To find the share of Se replaced by S that brings the lattice parameter c of TaNbW2Se8 (Pmm2) to 5.5893 Å (within 0.0100 Å), a series of PBE+D3(BJ) calculations was run in GPAW 26.7.0. Only the following settings can be checked: 0, 25, 62.5, 87.5 and 100 %.

Starting at 62.5 % yields 5.6651 Å. Since the value is too high and the direction is not yet known, a second run was made at 0 %. It gives 5.8027 Å. The next setting comes from a straight line through the last two runs, which hits the target at roughly 97 %. Nearest available is 100 %, with 5.5930 Å. Since this is within tolerance, the search ends after three runs.